This search runs through 9 crystals of space group P3m1, one calculation at a time, until one has a basal-plane lattice thermal conductivity at 300 K of 23.00 W/(m K), within 2.00 W/(m K). All calculations use PET-OMat-S+D3(BJ) in UPET 0.3.1. The starting point is the Debye temperature of each candidate, which earlier calculations have already supplied:

```
candidate     elastic Debye temperature (K)
Ga5InSb6                              226.8
Ga5InP6                               380.8
Al2Ga4Sb3As3                          286.2
Al2AsP                                440.5
Ga4In2Sb3As3                          247.7
Ga5InAs6                              292.8
Al3As2P                               418.3
Zn3TeS2                               281.2
GaInP2                                336.2
```

In earlier results for crystals of space group P3m1, the Debye temperature and the basal-plane lattice thermal conductivity at 300 K have mostly risen together, so that a higher Debye temperature meant a higher basal-plane lattice thermal conductivity at 300 K. The search follows this trend.

1. The first candidate is Ga5InP6, whose basal-plane lattice thermal conductivity at 300 K comes out at 47.51 W/(m K).
2. Too high, so we move to a lower Debye temperature. The choice is Zn3TeS2, whose Debye temperature is 281.2 K, and its result is 8.84 W/(m K).
3. A linear estimate from the two latest results suggests a Debye temperature of roughly 317.7 K. Among those not yet tried, GaInP2 is nearest, with 336.2 K. Its result is 41.57 W/(m K).
4. Following a straight line through the latest pair of results gives a Debye temperature of about 305.0 K. At 292.8 K, Ga5InAs6 is the closest candidate left, and it gives 15.66 W/(m K).

So the search ends without finding the crystal it was looking for. Taken together, the earlier results and the search rule narrow the Debye temperature down to between 292.8 K and 336.2 K, a window that none of the remaining candidates enters. The nearest approach to the target of 23.00 W/(m K) was made by Ga5InAs6, with 15.66 W/(m K).